**Tuning the in-plane stress of Ba2TiSnO6 (P4/mmm) by biaxial strain in the (110) plane**

We search for the biaxial strain in the (110) plane that brings the in-plane stress of Ba2TiSnO6 (P4/mmm) to 6.974 GPa ± 0.900 GPa, using SevenNet-0 in SevenNet. Calculations are available only at -3, -1.5, +1.5 and +3 %.

The search begins at +1.5 %, with a result of 4.049 GPa.

The search moves to +3 %, because the value is too low and more stretching needs more tensile stress. The result there is 7.586 GPa.

The tolerance is met, and the search concludes.

Interpolation between the runs puts the exact value of 6.974 GPa at about +2.74 %.